### The mean nearest-neighbour distance of crystals that contain indium: a search for a target value

We seek, among 14 crystals that contain indium, a crystal with a mean nearest-neighbour distance of 2.509 Å. A deviation of 0.040 Å is accepted. Each candidate is calculated separately with MACE-MPA-0, using MACE 0.3.16. For every candidate, the mean atomic mass is already known. The table lists it.

| candidate | mean atomic mass (u) |
|---|---|
| Sc2GaInSe6 (R3) | 75 |
| AlGaIn2As3P (R3m) | 73 |
| InB6Sb5P2 (R3m) | 61 |
| GaInBN3 (Cm) | 40 |
| TiInF4 (P-43m) | 40 |
| InBN2 (Pmmn) | 38 |
| GaInBi2S6 (P-6m2) | 79 |
| InCu2BiO4 (P2/m) | 64 |
| Al2GaIn3O9 (P-3m1) | 41 |
| AlGaIn2Sb4 (Pm) | 102 |
| InHO (Fddd) | 44 |
| LaIn2BiO6 (R32) | 67 |
| GaIn2TlTe6 (P-6m2) | 127 |
| In2CS (P3m1) | 68 |

The choice is guided by a trend. For crystals that contain indium, those with a higher mean atomic mass mostly show a larger mean nearest-neighbour distance.

1. The search starts with GaInBN3, which gives 1.779 Å.
2. The result lies below the target. We therefore turn to a crystal with a higher mean atomic mass: GaInBi2S6, at 79 u. Its value is 2.563 Å.
3. The last two results define a straight line. It reaches the target at a mean atomic mass of about 76 u. Among those left, Sc2GaInSe6 is closest, at 75 u, and gives 2.628 Å.
4. Contrary to the guide, Sc2GaInSe6 took us further from the target. Evidently the mean atomic mass does not decide everything. We go on. Since the value is above the target, a crystal with a lower mean atomic mass is chosen next. This is LaIn2BiO6, at 67 u, and it gives 2.205 Å.
5. On a linear estimate, the target corresponds to a mean atomic mass of about 73 u. The nearest remaining candidate is AlGaIn2As3P, with a mean atomic mass of 73 u. It yields 2.515 Å.

This is the crystal we were looking for.